We want to know at which biaxial strain in the (0001) plane the volume per atom of CdAs2O6 (P-31m) comes to 11.107 Å³, allowing 0.020 Å³ either way. LDA calculations in SIESTA 5.4.2 will tell us. The settings you can choose from are -1.5, -0.75, 0, +0.75 and +1.5 %, and nothing in between can be run.

We start at 0 % and get 10.986 Å³. At this point the result is too low, and stretching a crystal usually gives it more volume. The search therefore continues with +0.75 %, which yields 11.072 Å³. This is an improvement, but not yet enough, so we continue to +1.5 % and get 11.162 Å³. The search ends without a match. The target of 11.107 Å³ lies between the results for +0.75 % and +1.5 %, which are neighbours among the available settings, and both miss the tolerance. Of the two, +0.75 % comes closest with 11.072 Å³. Drawing a straight line between them puts the target at about +1.04 %.